Target for this search: a minimum direct gap of 9.2 eV, within 0.2 eV, among 11 crystals that contain aluminium. The candidates are calculated one by one with GLLB-SC in GPAW. The crystal structures were relaxed beforehand with r2SCAN. The following table gives the known mean atomic mass of each candidate.

```json
[
  {"candidate": "Al2O3", "structure": "Pbcn", "mean atomic mass (u)": 20.4},
  {"candidate": "Al3InN4", "structure": "P3m1", "mean atomic mass (u)": 31.5},
  {"candidate": "Al3InAs2P2", "structure": "Pmm2", "mean atomic mass (u)": 50.9},
  {"candidate": "AlGa2P3", "structure": "P3m1", "mean atomic mass (u)": 43.2},
  {"candidate": "GaAlN2", "structure": "I-42d", "mean atomic mass (u)": 31.2},
  {"candidate": "AlSb", "structure": "zinc blende", "mean atomic mass (u)": 74.4},
  {"candidate": "GaAlN2", "structure": "P-4m2", "mean atomic mass (u)": 31.2},
  {"candidate": "AlSb", "structure": "wurtzite", "mean atomic mass (u)": 74.4},
  {"candidate": "Al2GaInN4", "structure": "Amm2", "mean atomic mass (u)": 36.8},
  {"candidate": "GaAlAs2", "structure": "Cm", "mean atomic mass (u)": 61.6},
  {"candidate": "Al2GaN3", "structure": "P-3m1", "mean atomic mass (u)": 27.6}
]
```

Among crystals that contain aluminium, a higher mean atomic mass has in earlier results mostly gone with a smaller minimum direct gap, and the selection is made accordingly.

For Al3InAs2P2, the first candidate, the calculation gave 2.3 eV. Too low. Following the rule of thumb, Al2GaN3 was chosen next for its lower mean atomic mass of 27.6 u, and it gave 5.9 eV. The value lies below the target. The next calculation was for Al2O3, which has a lower mean atomic mass (20.4 u), and the result was 9.1 eV. This identifies the crystal in question, and no further candidates were examined.